Search for the shear strain between [0001] and [11-20] at which GaP (wurtzite) reaches a target minimum direct gap

It is to be determined at which shear strain between [0001] and [11-20] the minimum direct gap of GaP (wurtzite) reaches 1.362 eV, within 0.005 eV. This is answered by calculations with PBEsol in GPAW. Runs are possible at the following settings only: 0, +1.8, +3.6 and +5.4 %.

The search is started at 0 %, where 1.377 eV is found. With the first run made at a limit of the range and its value too high, settings on only one side are left for consideration. +1.8 % is selected next. The result is 1.360 eV. This result is accepted as within the tolerance, and the search is concluded. Interpolating between the calculated points, the setting for exactly 1.362 eV is estimated to be about +1.59 %.